### Finding the biaxial strain in the (110) plane that gives RbZnF3 (cubic perovskite) a chosen maximum zone-centre phonon frequency without LO shift

The question is which biaxial strain in the (110) plane brings the maximum zone-centre phonon frequency without LO shift of RbZnF3 (cubic perovskite) to 374.8 cm⁻¹, within 0.5 cm⁻¹. Calculations with PBEsol in Quantum ESPRESSO answer it. The set of possible settings is limited to -1, 0, +1 and +2 %.

The first run, at +1 %, gives 373.8 cm⁻¹.

Too low. A probe at +2 % is needed to find the direction. It yields 371.4 cm⁻¹.

That step led away from the target. A run on the other side, at 0 %, gives 375.1 cm⁻¹.

This is close enough to 374.8 cm⁻¹. The search is complete.

Exactly 374.8 cm⁻¹ corresponds to about +0.23 %, by interpolation between runs.